**Mean nearest-neighbour distance screening of crystals that contain selenium**

We calculate the mean nearest-neighbour distance of 9 crystals that contain selenium one by one with r2SCAN in the unnamed code until one lands within 0.0200 Å of 2.3328 Å.

The following table gives the mean atomic mass of every candidate.

```json
[
  {"candidate": "TaCu3Se2S2", "structure": "Cmm2", "mean atomic mass (u)": 74.21},
  {"candidate": "Zn3CdTe2SeS", "structure": "Cm", "mean atomic mass (u)": 84.35},
  {"candidate": "Pb2SeS3", "structure": "Fmm2", "mean atomic mass (u)": 98.26},
  {"candidate": "ZnAu2SiSe2S2", "structure": "C2", "mean atomic mass (u)": 88.68},
  {"candidate": "SnPbTeSe", "structure": "P4/mmm", "mean atomic mass (u)": 133.12},
  {"candidate": "Mg2CdSeS2", "structure": "Cmc2_1", "mean atomic mass (u)": 50.69},
  {"candidate": "GeBi2Te2Se2", "structure": "Imm2", "mean atomic mass (u)": 129.10},
  {"candidate": "GaCuSiSe4", "structure": "I-4", "mean atomic mass (u)": 68.18},
  {"candidate": "SnSe2", "structure": "I-42d", "mean atomic mass (u)": 92.22}
]
```

Earlier results show a trend within crystals that contain selenium. A higher mean atomic mass mostly comes with a larger mean nearest-neighbour distance, which points to the next candidate.

The first calculation, for Pb2SeS3, returns a mean nearest-neighbour distance of 2.4643 Å. That is too high, so the next candidate has a lower mean atomic mass: Zn3CdTe2SeS, at 84.35 u. It gives 2.4865 Å. Contrary to the guiding rule, Zn3CdTe2SeS lands further from the target. The mean atomic mass does not decide the outcome alone, and we go on. To bring the value down, we pick a crystal with a lower mean atomic mass, GaCuSiSe4 at 68.18 u. It gives 2.3306 Å. The result lies within the tolerance, so this is the crystal we look for, found after three runs.